Picking one of the films that contain bromine by its electron affinity

Our task is to find a crystal. It should have an electron affinity of 1.53 eV, within 0.10 eV. The candidates are 10 films that contain bromine, and we calculate them one by one with PBEsol in Quantum ESPRESSO.

Here is a table of the mean nearest-neighbour distance for all candidates. The values come from earlier calculations.

```json
[
  {"candidate": "Rb2SnBr6(111)", "crystal structure": "Fm-3m", "film": "18.4 Å", "mean nearest-neighbour distance (Å)": 2.8493},
  {"candidate": "Ca2BrF3(010)", "crystal structure": "–", "film": "7 Å, Br at the surface", "mean nearest-neighbour distance (Å)": 2.3176},
  {"candidate": "CaBrCl(111)", "crystal structure": "–", "film": "8 Å, Br at the surface", "mean nearest-neighbour distance (Å)": 2.8960},
  {"candidate": "CsPbBr3(010)", "crystal structure": "Pnma", "film": "9.1 Å", "mean nearest-neighbour distance (Å)": 2.9589},
  {"candidate": "SrBrF(100)", "crystal structure": "P4/nmm", "film": "6.3 Å", "mean nearest-neighbour distance (Å)": 2.6530},
  {"candidate": "Cs2RbBr3(001)", "crystal structure": "–", "film": "10 Å, Cs at the surface", "mean nearest-neighbour distance (Å)": 3.4222},
  {"candidate": "RbBr(110)", "crystal structure": "CsCl type", "film": "17.3 Å", "mean nearest-neighbour distance (Å)": 3.4992},
  {"candidate": "CsBrF6(11-20)", "crystal structure": "R-3", "film": "8.0 Å", "mean nearest-neighbour distance (Å)": 2.0279},
  {"candidate": "CsCdBr3(10-10)", "crystal structure": "P6_3/mmc", "film": "13.2 Å", "mean nearest-neighbour distance (Å)": 2.9409},
  {"candidate": "Cd2AsBr(11-20)", "crystal structure": "P3m1", "film": "8.3 Å", "mean nearest-neighbour distance (Å)": 2.6380}
]
```

Here is a useful pattern from earlier results. Among films that contain bromine, the electron affinity is mostly smaller when the mean nearest-neighbour distance is larger. This guides the search.

First we calculate Rb2SnBr6(111). The result is 5.02 eV. The value lies above the target. The next candidate should have a larger mean nearest-neighbour distance. RbBr(110) has 3.4992 Å, and it gives 1.55 eV. Here we have found the crystal we were looking for. No more candidates need checking.